Setting the minimum optical phonon frequency of SiO2 (P3_221) by pressure

The goal is the pressure at which SiO2 (P3_221) has a minimum optical phonon frequency of 142.11 cm⁻¹, to within 2.00 cm⁻¹. Each run uses PBEsol in VASP 6.6.1. Calculations can be done for 0, 4, 8 and 12 GPa and for no other setting.

A first calculation at 0 GPa gives 121.36 cm⁻¹. The result is too low, and the first run sat at the edge of the range. So only one direction is left. Running 4 GPa gives 140.75 cm⁻¹. This meets the target, 142.11 cm⁻¹, within the tolerance. The search took two runs.